Using MACE-MPA-0 in MACE 0.3.16, we calculate the longitudinal speed of sound of 13 elemental crystals, one at a time, until we find one at 3.8 km/s within 0.2 km/s.

From earlier calculations, we already know the volume per atom of each candidate. The table below lists these values.

```
candidate  structure  volume per atom (Å³)
Ge          P4_32_12                21.956
Ta               bcc                18.274
Fe               fcc                10.295
Si              Cmcm                21.717
Tc               hcp                14.671
La               fcc                36.812
Hf            P6/mmm                22.279
V                bcc                13.223
Ru               hcp                13.865
Sc               hcp                24.322
Y                fcc                32.412
Be               hcp                 7.759
Pm               fcc                34.565
```

Earlier results show that, for elemental crystals, the longitudinal speed of sound is mostly lower where the volume per atom is larger. This is the rule we use to pick candidates. We begin with Si, which gives 7.7 km/s. The result is above the target. We therefore move to a larger volume per atom and try Pm (34.565 Å³), which gives 3.0 km/s. Drawing a straight line through the last two results, we expect the target near a volume per atom of 32.378 Å³. The closest remaining candidate is Y, at 32.412 Å³, which gives 3.9 km/s. This crystal matches the target of 3.8 km/s, so the search ends after three runs.